Picking one of the crystals of space group P6_3/mcm by its volume per atom

The task is to find, among 8 crystals of space group P6_3/mcm, a crystal with a volume per atom of 16.23 Å³ give or take 0.20 Å³. We work through the candidates one by one, using LDA in VASP 6.6.1.

The mean atomic mass of the candidates is already available and is listed here.

```
candidate  mean atomic mass (u)
Hf3Nb2Ga3                116.31
Hf5Si3                   122.09
Lu2Si3O9                  41.30
Zr5Si3                    67.55
Ti5Si3                    40.45
Hf3Ta2Ga3                138.32
Zr5Sn3O                   92.03
Nb5P6                     59.12
```

Earlier results for crystals of space group P6_3/mcm show that those with a higher mean atomic mass mostly have a larger volume per atom as well. We use this to guide the choice among the candidates. First up is Ti5Si3. Its volume per atom is 14.69 Å³. Too low. The next candidate should have a higher mean atomic mass, so we pick Zr5Si3, with 67.55 u, and get 18.47 Å³. A linear estimate from the last two results suggests a mean atomic mass of roughly 51.49 u. Nb5P6, with 59.12 u, is the nearest candidate left, and its result is 16.21 Å³. So this crystal is the one we were searching for, and we can stop here.